The aim is to find, among 9 crystals of space group I-4 that contain selenium, one whose elastic constant C11 equals 58 GPa within 1 GPa. Candidates are calculated one at a time with PET-OMat-S+D3(BJ), using UPET 0.3.1.

Values of volume per atom for all candidates, known from earlier calculations, are collected in the table below.

| candidate | volume per atom (Å³) |
|---|---|
| ZnCu2GeSe4 | 21.61 |
| ZnAlGaSe4 | 23.66 |
| Al4SeC2S | 15.69 |
| Hg5Te4Se | 34.00 |
| LiGeBSe4 | 21.93 |
| Cu2SiPbSe4 | 24.19 |
| Cd5Te4Se | 33.42 |
| ZnAlInSe4 | 24.96 |
| Cu2SnPbSe4 | 26.40 |

Earlier results for crystals of space group I-4 that contain selenium link a larger volume per atom to a lower elastic constant C11 in most cases, and the candidates are chosen accordingly. The first candidate is Cu2SiPbSe4, with a calculated elastic constant C11 of 63 GPa. This is above the target, so a crystal with a larger volume per atom is next: ZnAlInSe4, with 24.96 Å³. It gives 59 GPa. With a result matching 58 GPa, this crystal is the one sought, identified after two runs.